Which share of Os replaced by Co brings the Debye temperature of AlOs (CsCl type) to 434.8 K, within 10.0 K? The answer is sought with PET-OMAD-S in UPET. Calculations are available only at the following settings: 0, 25, 50, 75 and 100 %.

We start at 0 % and obtain 404.5 K. The opening run took the outermost setting and fell short of the target. This leaves a single direction open. Moving to 25 % gives 435.9 K. The result is close enough to the target of 434.8 K, and the search stops here. Between the runs, an interpolation places 434.8 K at about 24.1 %.